For SrF2 (fluorite), which biaxial strain in the (001) plane gives a density of 4.024 g/cm³, within 0.006 g/cm³? Each run is a MACE-MPA-0 calculation in MACE 0.3.16. Runs can be made only at 0, +0.5, +1 and +1.5 %. Settings in between cannot be run.

A first calculation at 0 % yields 4.098 g/cm³. Because stretching a crystal usually lowers its density and the current value is too high, the next setting to try is +1 %. This yields 4.042 g/cm³. From the last two runs, a straight line puts the target at about +1.32 %. At +1.5 % the value is 4.014 g/cm³. No setting reaches 4.024 g/cm³ within the tolerance. The two neighbouring settings +1 % and +1.5 % give results on either side of it. Of these, +1.5 % is closer, with 4.014 g/cm³. Drawing a straight line between the results gives roughly +1.32 %.